### Search among crystals that contain zirconium for a given volume per atom

The question is which of 12 crystals that contain zirconium reaches a volume per atom of 6.8 Å³, within 0.5 Å³. Each candidate is calculated in turn, with PET-OMAD-S in UPET 0.3.1.

Known mean atomic mass of the candidates:

| candidate | mean atomic mass (u) |
|---|---|
| MgZrH6 (R-3m) | 15 |
| ZrTi3N4 (C2/m) | 36 |
| Zr2TaNb2N5 (R3m) | 62 |
| ScZrGa2Ge2 (Amm2) | 70 |
| ZrNb3Si4 (Pmm2) | 60 |
| ZrS2 (Fd-3m) | 52 |
| Zr3MoC4 (C2/m) | 52 |
| Zr5CN4 (R-3m) | 52 |
| Zr3Hf2C2N3 (Immm) | 70 |
| Zr3HfC3N (R3m) | 63 |
| ZrTi6N7 (R-3m) | 34 |
| ZrHfSe4 (Pc) | 98 |

Among crystals that contain zirconium, a higher mean atomic mass mostly goes with a larger volume per atom, according to earlier results. We use this to choose the next candidate.

1. Run 1 is for Zr5CN4. It gives 12.0 Å³.
2. Above the target. Next candidate: ZrTi6N7, with a lower mean atomic mass of 34 u. Result: 9.6 Å³.
3. The result is too high. Next is a crystal with a lower mean atomic mass: MgZrH6, with 15 u. It gives 6.8 Å³.

The candidate MgZrH6 gives 6.8 Å³, which meets the target of 6.8 Å³. The search used three runs.